### Adjustment of biaxial strain in the (001) plane for a prescribed density of CdTe (zinc blende)

For CdTe (zinc blende), the biaxial strain in the (001) plane is to be found at which the density equals 5.78 g/cm³ to within 0.01 g/cm³. The question is answered by calculations with PBEsol, using Quantum ESPRESSO. No settings other than -2.4, -1.2, 0, +1.2 and +2.4 % were considered in the calculations.

The first run, at 0 %, gives 5.83 g/cm³. The next run used +1.2 %, which gave 5.78 g/cm³. This setting was chosen on the side indicated by physics, since stretching a crystal usually lowers its density and the preceding value was too high. This value lies within the tolerance, so the search was concluded after two runs.